Calculations with PET-OMat-S in UPET were used to locate the biaxial strain in the (0001) plane at which the volume per atom of Hf3Ga2W3 (R32) came to 17.81 Å³, within 0.01 Å³. Only the settings 0, +0.5, +1 and +1.5 % were available for the calculations.

The first run, at 0 %, gave 17.72 Å³. The next step followed from the fact that stretching a crystal usually gives it more volume. Given that the value so far was too low, +0.5 % was evaluated and produced 17.76 Å³. A linear estimate based on the last two runs gave about +1.12 %, and the next calculation was made at the nearest setting, +1 %. It gave 17.82 Å³. The result was accordingly accepted as matching the target of 17.81 Å³, and the search was stopped.